Goal: a band gap of 3.27 eV, within 0.20 eV, among 11 crystals of space group R-3c. Method: PBEsol in FLEUR, applied to one candidate after another. These calculations use structures that were relaxed with r2SCAN. We already know the mean atomic mass of every candidate. It is listed below:

| candidate | mean atomic mass (u) |
|---|---|
| Zr3C | 71 |
| LiTaO3 | 47 |
| LaCoO3 | 49 |
| AlBiO3 | 57 |
| ScAlO3 | 24 |
| LaAlO3 | 43 |
| InF3 | 43 |
| CuAu2Sn3 | 136 |
| TiAl5 | 30 |
| CuPd2Sn3 | 105 |
| YAlO3 | 33 |

The trend holds within crystals of space group R-3c. Earlier results link a higher mean atomic mass to a smaller band gap in most cases. So the mean atomic mass guides the choice.

The first candidate is LaAlO3. Its band gap comes out as 3.79 eV.

The result is too high. LaCoO3 has a higher mean atomic mass, namely 49 u. It comes out at 0.00 eV.

The result is too low. LiTaO3 has a lower mean atomic mass, namely 47 u. It comes out at 3.27 eV.

The target was 3.27 eV. This crystal meets it, so the search stops here.